The task is to find the share of Pb replaced by Sn at which the longitudinal speed of sound of LaPb3 (Cu3Au type) reaches 2.9 km/s, within 0.1 km/s. This is determined by calculations with PBEsol in VASP. Calculations are available only at the following settings: 0, 33.3, 66.7 and 100 %.

The first run, at 33.3 %, gives 3.1 km/s. The value is too high, and the direction of change is not yet known, so a second run is made at 66.7 %, giving 3.3 km/s.

Reversing the direction, a run at 0 % gives 2.9 km/s. This meets the target of 2.9 km/s within the tolerance, and the search stops here.